**GaInO3 (Cm): finding the strain along [010] under uniaxial stress that gives the wanted mean nearest-neighbour distance**

Using PET-MAD-S 1.6 in UPET, I searched for the strain along [010] under uniaxial stress at which GaInO3 (Cm) has a mean nearest-neighbour distance of 1.950 Å, to within 0.001 Å. The available runs cover -2, -1, 0, +1 and +2 % and nothing in between.

My first calculation is at +2 %. It gives 1.955 Å. With the value too high, I used what is known from physics: stretching a crystal usually moves its atoms apart. That pointed me to +1 %, and the run gave 1.953 Å.

The last step went the right way but not far enough, so I go further, to -1 %. It gives 1.948 Å. From a straight line through the last two runs I expect the target near -0.2 %, so I go to 0 %, the closest available. The result is 1.950 Å. That is close enough, so no further runs were needed.